Search among 11 crystals that contain indium for a Young's modulus of 25.22 GPa, within 6.00 GPa. Method: MACE-MPA-0 in MACE 0.3.16, one candidate per run. For each candidate, the formation energy is already available from earlier calculations. Values are listed below.

```
candidate	formation energy (eV/atom)
AlIn2SbAs2 (I-4m2)	-0.24
ScIn3O6 (R-3)	-2.19
LuGa2InO6 (Cm)	-2.31
Al2GaInSbAs3 (Cm)	-0.30
ScGa2In3Cu6O12 (P-31m)	-1.51
Ga2In4As3P3 (Cm)	-0.27
Y2InN3 (Pmmm)	-1.05
MgInNi2 (Heusler)	-0.20
InAgSe2 (P3m1)	-0.37
LuGa2InO6 (P-3m1)	-2.41
Al2In2S3O3 (R3)	-1.34
```

Among crystals that contain indium, a higher formation energy mostly goes with a lower Young's modulus, according to earlier results. The search uses this. First candidate: LuGa2InO6 (Cm). Its Young's modulus is 145.63 GPa. Above target. InAgSe2, whose formation energy is higher at -0.37 eV/atom, gives 23.80 GPa. This crystal is the one sought. Search complete.